**Screening of crystals that contain zinc for longitudinal speed of sound**

Calculations with CHGNet 0.3.0 in the chgnet package are used to search 9 crystals that contain zinc for a longitudinal speed of sound of 3.379 km/s, within 0.100 km/s. One candidate is calculated at a time.

The following table summarises the mean nearest-neighbour distance of the candidates, taken from earlier calculations.

```
candidate        structure  mean nearest-neighbour distance (Å)
MgZnTe2O8               P2                                 1.94
LiZnAs        half-Heusler                                 2.59
ZnCd3Te4             P-43m                                 2.76
ZnCdNi4O8            I-4m2                                 1.95
MgZnW2O8                P2                                 1.92
ZnCd5O6               P31m                                 2.13
ZnGeN2                P3m1                                 1.89
TiZn2Ni2SiO8          Imm2                                 1.85
MgZn2O3               P3m1                                 2.00
```

Previous results for crystals that contain zinc suggest that a larger mean nearest-neighbour distance is mostly accompanied by a lower longitudinal speed of sound. The next candidate is chosen on this basis. The initial candidate is TiZn2Ni2SiO8, which gives 6.364 km/s. To lower the result, the next crystal has a larger mean nearest-neighbour distance: ZnCd3Te4, at 2.76 Å. Its calculation gives 2.629 km/s. Drawing a straight line through the two most recent results gives a mean nearest-neighbour distance of roughly 2.58 Å. Among those left, LiZnAs (2.59 Å) is nearest and yields 3.368 km/s. LiZnAs meets the target with 3.368 km/s, after three runs.